The aim is to find the pressure giving Au4SnPbP4 (Amm2) a density of 10.236 g/cm³, accurate to 0.020 g/cm³. Each run is an r2SCAN calculation in the unnamed plane-wave code. Any answer must be taken from the settings that can actually be run, which are 0, 1, 2 and 4 GPa.

At 0 GPa, the first value obtained is 9.829 g/cm³. The current value is too low. It is known that pressure raises the density, so 2 GPa is the sensible next step. The run at 2 GPa gives 10.043 g/cm³.

On a straight line through the two most recent points, the target would be met at about 3.8 GPa. The closest available setting, 4 GPa, gives 10.239 g/cm³. The result lies within the tolerance, which ends the search after three runs.

All of the runs above are collected in the following table, in the order in which they were made.

```
pressure (GPa)  density (g/cm³)
0                         9.829
2                        10.043
4                        10.239
```